### A crystal of the required transverse speed of sound among crystals of space group P3m1

Out of 11 crystals of space group P3m1, the aim was to find one with a transverse speed of sound of 1.884 km/s, allowing 0.040 km/s. Candidates were calculated one after another with Stillinger-Weber in LAMMPS. For every candidate, the mean atomic mass had been known beforehand. The table below gave it.

```
candidate   mean atomic mass (u)
ZnCd2S3                     64.4
Zn2HgTeSe2                 102.8
Zn7HgTe2S6                  69.1
Zn5CdTeS5                   60.6
Hg6TeSeS4                  128.2
ZnCd2Se3                    87.9
CdHg2Te2S                  133.5
ZnCd2Te3                   112.2
Cd6Te3Se2S                 103.9
Cd3HgTeSe3                 112.8
ZnCd2HgS4                   77.4
```

For crystals of space group P3m1, earlier results indicated that a higher mean atomic mass mostly went with a lower transverse speed of sound. We used this to choose among the candidates. The search started with CdHg2Te2S. Its transverse speed of sound was 1.597 km/s. The value lay below the target, so the search moved to a lower mean atomic mass. For ZnCd2Te3, with 112.2 u, the calculation gave 1.858 km/s. With the value inside the tolerance around the target of 1.884 km/s, this crystal was the answer, found after two runs.